### Adjustment of pressure to obtain a given volume per atom in TiO2 (Fd-3m)

Calculations with PBE in SIESTA are used to identify the pressure that brings the volume per atom of TiO2 (Fd-3m) to 23.573 Å³, within 0.050 Å³. Results can be obtained at 0, 1.5, 3 and 4.5 GPa, and at no other settings.

The starting point is 1.5 GPa, which gives 24.305 Å³. It is known that pressure lowers the volume per atom. As the value at this stage is too high, the search proceeds to 3 GPa, which gives 23.943 Å³. A straight line through the last two runs reaches the target at about 4.5 GPa. The nearest available setting is 4.5 GPa, which gives 23.604 Å³. With this result the target of 23.573 Å³ is met within the tolerance, and the search is complete.

The complete set of runs is given in the table below, in chronological order.

| pressure (GPa) | volume per atom (Å³) |
|---|---|
| 1.5 | 24.305 |
| 3 | 23.943 |
| 4.5 | 23.604 |